We want the pressure at which the density of ZnS (wurtzite) reaches 4.56 g/cm³, within 0.02 g/cm³, and we find it with LDA calculations in CP2K. We can only run calculations at 0, 2.5, 5 and 10 GPa, so those are the settings we have to work with.

We begin with 0 GPa, which gives 4.32 g/cm³.

Right now we are too low. Here the physics helps: pressure raises the density. That points us to 5 GPa, which gives 4.55 g/cm³.

At 5 GPa we get 4.55 g/cm³, which meets the target of 4.56 g/cm³, after two runs in all.